Runs with r2SCAN in GPAW are used to find a crystal with a formation energy of −1.31 eV/atom, within 0.04 eV/atom. There are 10 crystals of space group P4mm that contain nitrogen to choose from, and they are calculated one at a time.

The volume per atom of each candidate is known from earlier calculations. The table lists these values.

| candidate | volume per atom (Å³) |
|---|---|
| Nb2CrMoN2 | 11.74 |
| Nb2Cr2CN | 11.30 |
| Sc2AlInN4 | 11.07 |
| YScIn2N4 | 12.86 |
| Zr2TaWN2 | 14.78 |
| Ti2TaWN2 | 12.31 |
| TaWMo2N2 | 12.15 |
| Hf2TaWN2 | 14.40 |
| Hf2TiMoN4 | 10.88 |
| YScAl2N4 | 11.05 |

Among crystals of space group P4mm that contain nitrogen, a larger volume per atom mostly goes with a higher formation energy. The search uses this to pick candidates. TaWMo2N2 is calculated first. It gives −0.52 eV/atom. The result is too high. So the search turns to a smaller volume per atom. The choice is Hf2TiMoN4, at 10.88 Å³. Its result is −1.47 eV/atom. The last two results define a straight line. It reaches the target at a volume per atom of about 11.09 Å³. Sc2AlInN4 is nearest among those left, at 11.07 Å³, and it gives −1.30 eV/atom. The tolerance is met. The search ends after three runs.